We look for a crystal among 9 crystals that contain aluminium with a transverse speed of sound of 2.58 km/s. A result within 0.09 km/s counts. Each candidate is calculated on its own with PET-MAD-S 1.6 in UPET. The table below lists the volume per atom of each candidate. These values come from earlier calculations.

```
candidate              volume per atom (Å³)
Zn3Al3Sb2AsSe3 (Cm)                   25.09
Al2Ga3InN6 (Pm)                       11.68
Al2CoRu (P4/mmm)                      12.40
AlCuAg (P3m1)                         14.83
Al3In2Sb5 (Imm2)                      31.56
Al2PN (R3m)                           14.89
Al2CuIr (P4/mmm)                      13.24
AlGa3In2Sb6 (P3m1)                    31.00
LiAlSn (half-Heusler)                 22.04
```

Earlier results for crystals that contain aluminium show a trend. Those with a larger volume per atom mostly have a lower transverse speed of sound. I used this to choose the next candidate.

The search begins with Al2CoRu. Its transverse speed of sound is 4.31 km/s.

The result is above the target. The next candidate should have a larger volume per atom. We choose LiAlSn, at 22.04 Å³. It gives 3.17 km/s.

A linear estimate from the last two results gives a volume per atom of about 27.03 Å³. Zn3Al3Sb2AsSe3 is the closest of the remaining candidates, with 25.09 Å³. It gives 2.56 km/s.

This result is within the tolerance, so the search is over. This is the crystal we wanted.